## Tuning the density of Ti3Al8Mo (Imm2) by biaxial strain in the (001) plane

This entry determines the biaxial strain in the (001) plane at which the density of Ti3Al8Mo (Imm2) reaches 4.18 g/cm³, within 0.01 g/cm³, using MACE-MPA-0 calculations in MACE. Runs exist for -3, -1.5, 0, +1.5 and +3 % only.

At +1.5 %, the starting point, the result is 3.99 g/cm³. So far the result is too low, and stretching a crystal usually lowers its density. The search therefore moves to 0 %, which gives 4.04 g/cm³. A straight line through the last two runs reaches the target at about -4.2 %. The nearest available setting is -3 %, which gives 4.18 g/cm³. With that, the result lies within the tolerance, and the search stops after three runs.